**Finding the right pressure for a chosen density in HfW3Mo2N6 (P-3m1)**

The question is simple: for which pressure does the density of HfW3Mo2N6 (P-3m1) come to 13.543 g/cm³, within a margin of 0.030 g/cm³? Calculations with SevenNet-0 in SevenNet 0.13.0 supply the answer. The choice is limited, as the calculations can be carried out only at 0, 4, 8 and 16 GPa.

We begin at 0 GPa, which yields 13.284 g/cm³.

At this point the value is too low. It is well established that pressure raises the density, so 8 GPa is the sensible next step. It gives 13.564 g/cm³.

Close enough to the target of 13.543 g/cm³, that result ends the search.